KLiSe (P4/nmm): finding the pressure that gives the wanted band gap

Goal for KLiSe (P4/nmm): find the pressure that gives a band gap of 2.80 eV, to within 0.03 eV. Runs are done in GPAW at the PBEsol level. Calculations are limited to 0, 1.5, 3 and 4.5 GPa.

Beginning with 0 GPa, the value comes out at 2.60 eV. With the first run at the end of the range and the result too low, the search can only go one way. 3 GPa comes next and gives 2.97 eV.

A straight line through the last two runs reaches the target at about 1.6 GPa. The nearest available setting is 1.5 GPa, which gives 2.80 eV. Target reached, and the search ends after three runs.